We look among 10 films with (11-20) faces for one whose ionisation energy is 7.34 eV, to within 0.07 eV. Each candidate is calculated separately with HSE06 in VASP. The crystal structures were relaxed beforehand with PBE, a different method from the one used here. For every candidate, the band gap is available from earlier calculations. They are listed below.

```
candidate	crystal structure	film	band gap (eV)
GaInSb2(11-20)	R3m	9.1 Å	1.196
GaIn2As3(11-20)	P3m1	6.4 Å	1.062
MgZnO2(11-20)	P3m1	6.6 Å	3.813
InBPN(11-20)	R3m	8.5 Å	0.900
Si3Sn(11-20)	P3m1	4.1 Å, H-capped	3.413
ZnBeO2(11-20)	P3m1	4.5 Å	4.271
In3SbP2(11-20)	P3m1	4.4 Å	2.196
Si3GeSn2(11-20)	P3m1	6.3 Å, H-capped	2.132
MgCd2O3(11-20)	P3m1	7.0 Å	2.312
GaInSbAs(11-20)	P3m1	6.6 Å	1.312
```

Among films with (11-20) faces, a larger band gap has mostly gone with a higher ionisation energy in earlier results, so the search uses that.

Si3GeSn2(11-20) first. Its ionisation energy is 5.21 eV. The value falls short. A larger band gap should help, so MgZnO2(11-20), at 3.813 eV. It gives 6.96 eV. A linear estimate puts the required band gap at about 4.178 eV. Among the remaining crystals ZnBeO2(11-20), at 4.271 eV, is nearest. Its result is 7.31 eV. That settles it. This crystal is the one looked for.